The task is to find, among 13 crystals that contain zinc, a crystal whose maximum zone-centre phonon frequency without LO shift lies within 20.00 cm⁻¹ of 247.12 cm⁻¹. Candidates are calculated one after the other with PET-MAD-S 1.6 in UPET. The candidates are listed below together with their known mean atomic masses.

| candidate | structure | mean atomic mass (u) |
|---|---|---|
| K2ZnCdBi2 | P-6m2 | 112.32 |
| MgZn2Cd3S6 | P3m1 | 57.05 |
| Lu6ZnPbC2 | P4/mmm | 134.64 |
| ZnCdHgSe3 | P3m1 | 102.55 |
| MgZn4O5 | I-4m2 | 36.58 |
| Zn5Te4Se | I-4 | 91.63 |
| ZnCu2PbS4 | Ama2 | 65.99 |
| Zn5Cd2Se7 | R3m | 78.89 |
| Zn3HgTe2Se2 | P3m1 | 101.23 |
| Zn3Cd3Se2C2 | Cmm2 | 71.53 |
| ZnAgSi | P-6m2 | 67.11 |
| HfZnO3 | R3c | 58.37 |
| Zn6TeSe2S3 | P3m1 | 64.50 |

Since earlier results for crystals that contain zinc show that those with a higher mean atomic mass mostly have a lower maximum zone-centre phonon frequency without LO shift, the mean atomic mass of each candidate offered a guide to where its maximum zone-centre phonon frequency without LO shift would lie.

1. The first result is that of Zn5Te4Se: 203.02 cm⁻¹.
2. The result is too low. Turning to a lower mean atomic mass, the next candidate is Zn3Cd3Se2C2 (71.53 u), which gives 673.09 cm⁻¹.
3. According to a straight line through the last two results, a mean atomic mass of about 89.74 u should meet the target. The closest of the remaining crystals is Zn5Cd2Se7, with 78.89 u, which gives 241.15 cm⁻¹.

The search ends here, as this crystal is the one that was looked for.